Which biaxial strain in the (001) plane brings the minimum direct gap of La2ScAlO6 (I4/m) to 4.10 eV, within 0.01 eV, can be answered with r2SCAN calculations in VASP, and that is what was done here. Runs are only possible at 0, +1, +2 and +3 %, so the answer has to come from one of those settings.

At +3 %, the first result is 4.30 eV.

The first run used the setting at the very end of the range, and its result was too high, so the search continued with the settings on the only side left, beginning with +1 %. It gave 4.10 eV. That is within the tolerance of the target, so the search stops here.